PBEsol calculations in VASP 6.6.1 are used to find the shear strain between [001] and [110] at which the mean nearest-neighbour distance of Hg5Te4Se (I-4m2) equals 2.7791 Å to within 0.0004 Å. Runs are available at 0, +1.8, +3.6 and +5.4 % and at no other settings.

Starting at +1.8 %, we get a result of 2.7761 Å. Since the result is below the target and one run gives no direction, we add a run at +5.4 %, which yields 2.7706 Å. Drawing a straight line through the last two points puts the target near -0.2 %. We run the closest available setting, 0 %, and obtain 2.7794 Å. With this result inside the tolerance, we stop after three runs.